Adjusting the strain along [0001] under uniaxial stress to give WSi2 (P6_222) a chosen mean nearest-neighbour distance

The aim is a mean nearest-neighbour distance of 2.547 Å for WSi2 (P6_222), within 0.003 Å, by changing the strain along [0001] under uniaxial stress. Each setting was calculated with PBEsol, using VASP. One thing to be aware of is that the setting cannot be varied freely. Runs are possible at -1, 0, +1 and +2 % and at no other values.

The first run, at 0 %, gives 2.562 Å.

The current result is too high, and stretching a crystal usually moves its atoms apart. Putting those two together, the next setting to try was −1 %. It gave 2.545 Å.

That is within the tolerance, so the search stops here.